Which of these 16 crystals that contain tin has a mean nearest-neighbour distance of 1.820 Å, within 0.040 Å? I calculated the mean nearest-neighbour distance with SevenNet-l3i5 in SevenNet, one candidate at a time.

The table below lists the mean atomic mass of each candidate, which was already known.

| candidate | structure | mean atomic mass (u) |
|---|---|---|
| Zn2SnO3 | C2 | 50 |
| Si3SnO8 | P3m1 | 28 |
| Si2GeSn | R3m | 62 |
| Si11Sn | R3 | 36 |
| Sr3SnO | Pm-3m | 80 |
| Si3SnO8 | Immm | 28 |
| Ba2SrSn3O9 | P-3m1 | 57 |
| Hf3SnO8 | P-43m | 65 |
| Ce2SnO6 | P-3m1 | 55 |
| Ti4GeSnO12 | C222 | 32 |
| FeSn2 | I4/mcm | 98 |
| Si2GeSnSe8 | Imm2 | 73 |
| Ge3Sn3P8 | R3 | 59 |
| Si3Sn4C | P3m1 | 71 |
| Sr6GeSnO2 | Pmma | 75 |
| Si2SnC3 | Cmc2_1 | 35 |

For crystals that contain tin, earlier results point to a pattern: a higher mean atomic mass usually comes with a larger mean nearest-neighbour distance. That is what I went by here.

I began with Sr3SnO and got 2.806 Å. Too high. I moved to Si3SnO8 (Immm), whose mean atomic mass is lower at 28 u, and got 1.812 Å. This crystal is the match, and the search is finished after two runs.